At which strain along [1-100] under uniaxial stress does the Fermi velocity of TaPF (P3m1) reach 3.745 ×10⁵ m/s, within 0.008 ×10⁵ m/s? We answer this with PBE+D3(BJ) calculations in VASP 6.6.1. Calculations can be done at -1, 0, +1 and +2 % only.

A first calculation at 0 % yields 3.798 ×10⁵ m/s. The result exceeds the target. With one point the direction is unknown, so we try +1 %, which gives 3.740 ×10⁵ m/s. The target is met within the tolerance, and the search is complete. For exactly 3.745 ×10⁵ m/s, interpolation between runs gives a setting of about +0.91 %.